# Search among crystals that contain gallium for a given shear modulus

This section searches 13 crystals that contain gallium for one with a shear modulus of 33 GPa to within 2 GPa, calculating the shear modulus of each candidate in turn with MACE-MPA-0 in MACE 0.3.16.

For each candidate, the volume per atom from earlier calculations is as follows.

| candidate | volume per atom (Å³) |
|---|---|
| ThGaSi (I-4m2) | 21.3 |
| AlGa2InCu2O8 (Pm) | 11.2 |
| ScAl2GaO6 (P-3m1) | 10.3 |
| Ga5SbP4 (I-4) | 22.4 |
| NaLi2Ga3Se3S3 (P31m) | 19.0 |
| GaIn3SbAs3 (Amm2) | 29.9 |
| AlGaHg2O4 (P-3m1) | 13.2 |
| Ga2Ni6B (P-62m) | 10.9 |
| Al2Ga3As2N3 (R3m) | 15.4 |
| AlGa5As6 (C222) | 23.6 |
| AlGa3In2Sb6 (P31m) | 31.8 |
| Ga3InSb3As (Amm2) | 30.0 |
| Ga8Sb3As3P2 (P3m1) | 25.3 |

Earlier results for crystals that contain gallium show that those with a larger volume per atom mostly have a lower shear modulus. This guides the choice of candidates. ThGaSi is taken first. Result: 59 GPa. The result is too high. GaIn3SbAs3, with a larger volume per atom of 29.9 Å³, follows and gives 20 GPa. A straight line through the previous two results gives a volume per atom of about 27.0 Å³ for the target. Next is Ga8Sb3As3P2 (25.3 Å³), the nearest remaining, with 29 GPa. By a linear estimate, the target corresponds to a volume per atom of roughly 23.3 Å³. Of those left, AlGa5As6, at 23.6 Å³, is the closest and yields 34 GPa. This crystal satisfies the tolerance for the target value 33 GPa, which ends the search after four runs.